Using SevenNet-0 in SevenNet 0.13.0, we calculate the transverse speed of sound of 13 crystals of the CsCl type one by one until we find a transverse speed of sound of 1.934 km/s within 0.050 km/s. The following table gives the known mean atomic mass of each candidate.

```
candidate,mean atomic mass (u)
YIr,140.6
InRh,108.9
AlRh,64.9
GdCu,110.4
HfRu,139.8
TiRu,74.5
GaIr,131.0
LiMg,15.6
NbMo,94.4
ZrRu,96.1
MnZn,60.2
ScCu,54.3
TiMo,71.9
```

For crystals of the CsCl type, earlier results suggest a simple rule: a higher mean atomic mass usually means a lower transverse speed of sound. We let this rule steer the search. The first candidate is ZrRu, and its transverse speed of sound comes out as 1.728 km/s. With the value too low, the next choice is TiRu, which has a lower mean atomic mass of 74.5 u and gives 2.468 km/s. Fitting a straight line to the last two results points to a mean atomic mass of about 90.1 u. The nearest candidate left is NbMo with 94.4 u, and we find 1.960 km/s. After three runs, NbMo gives 1.960 km/s and meets the target, so we stop.